# Finding the share of Hf replaced by Ta at which ZrHfS4 (P-3m1) reaches a target formation energy

For ZrHfS4 (P-3m1), a formation energy of -1.70 eV/atom is wanted, within 0.02 eV/atom. The share of Hf replaced by Ta that gives it is found from PBE+D3(BJ) calculations in GPAW. Runs are possible only at 0, 25, 50, 75 and 100 %.

The first run is made at 75 %. It gives -1.46 eV/atom. Too high a value is obtained. One run does not show the direction. A second run is therefore made at 50 %, with -1.54 eV/atom. A straight line through the last two results points to about 0 %. The closest available setting, 0 %, gives -1.70 eV/atom. The result is close enough to -1.70 eV/atom, and the search is complete.